### Adjusting strain along [100] under uniaxial stress to set the transverse strain of Sb2As2Te3Se3 (Pm)

Target: transverse strain of Sb2As2Te3Se3 (Pm) equal to −1.1 %, tolerance 0.1 %. Variable: strain along [100] under uniaxial stress. Method: PBE+D3(BJ). Program: VASP 6.6.1. Runs are available only at the following settings: -2.4, -1.2, +1.2 and +2.4 %.

Starting at −2.4 %, the result is 1.2 %. As a crystal that is stretched in one direction usually shrinks across it, a value that is too high indicates on which side to continue. The next run uses +1.2 % and yields −0.5 %. A straight line through the last two runs reaches the target at about +2.5 %. The nearest available setting is +2.4 %, which gives −1.1 %. The search is terminated: the tolerance is satisfied after three runs.